We sought the pressure at which the mean nearest-neighbour distance of Nb2Se5 (I4/mmm) reaches 2.435 Å within 0.003 Å, using PBE calculations in GPAW. Calculations are available only at the following settings: 0, 1, 2, 3 and 4 GPa.

The first setting, 0 GPa, gives a value of 2.453 Å. Because pressure usually brings the atoms closer together, a value that is too high indicates on which side the target lies. The next run was therefore made at 1 GPa and yielded 2.436 Å. This lies within the tolerance of the target value, and the search therefore stops here.